**Progress report: strain along [11-20] under uniaxial stress and the transverse strain of La (hcp)**

The question for La (hcp) is at which strain along [11-20] under uniaxial stress its transverse strain reaches 0.292 %, within 0.060 %. I am answering it with PBEsol calculations in Quantum ESPRESSO. My runs are restricted to -2.4, -1.2, +1.2 and +2.4 %.

At +1.2 % I get -0.290 %. The value so far was too low. Since a crystal that is stretched in one direction usually shrinks across it, I moved to -2.4 %, on the side this points to, and obtained 0.594 %. The linear estimate from the last two runs is about -1.2 %. At -1.2 %, the nearest setting I can use, the result is 0.310 %. Since this is within the tolerance, no further runs were needed.

Below is the full list of my runs up to this point, given in the order I ran them.

| strain (%) | transverse strain (%) |
|---|---|
| 1.2 | -0.290 |
| -2.4 | 0.594 |
| -1.2 | 0.310 |